This section determines the biaxial strain in the (100) plane at which MnAlFe2 (Heusler) attains a volume per atom of 11.56 Å³, within 0.02 Å³, using SevenNet-l3i5 calculations carried out in SevenNet 0.13.0. Calculations are available at -0.75, 0, +0.75 and +1.5 % and at no other settings.

We begin at 0 %, where the calculation yields 11.46 Å³.

It is known that stretching a crystal usually gives it more volume. Given a value that is too low, the search turns to +0.75 %, where the result is 11.57 Å³.

This lies within the tolerance of the target, and the search ends after two runs.

An interpolation between the runs places the exact value of 11.56 Å³ at about +0.682 %.